# Setting the mean nearest-neighbour distance of NbTl3Se4 (I-43m) through control of biaxial strain in the (110) plane

The question addressed here is at which biaxial strain in the (110) plane the mean nearest-neighbour distance of NbTl3Se4 (I-43m) equals 2.7467 Å to within 0.0005 Å. Calculations with PBE in VASP are used to answer it. The available runs are restricted to the settings -2, -1, 0, +1 and +2 %.

A first calculation at 0 % gives 2.7435 Å. The last value was too low. Because stretching a crystal usually moves its atoms apart, the search continued at +1 %, where the value is 2.7456 Å. The last step brought the result closer without reaching the target. A further step to +2 % gives 2.7468 Å. The result agrees with the target of 2.7467 Å within the tolerance, so no further run is needed. From interpolation between the runs, exactly 2.7467 Å corresponds to a setting of about +1.92 %.